The aim was to find the pressure that brings the volume per atom of Al5BN6 (P3m1) to 9.676 Å³, within a tolerance of 0.020 Å³, on the basis of MACE-MPA-0 calculations carried out in MACE. Runs can be carried out only at 0, 2.5, 5, 7.5 and 10 GPa, with no intermediate settings.

Starting at 0 GPa, we obtain 9.928 Å³. So far the value is too high. It is known that pressure lowers the volume per atom, and the search therefore continues with 5 GPa, for which we obtain 9.676 Å³. This value is within the tolerance, so the search ends after two runs.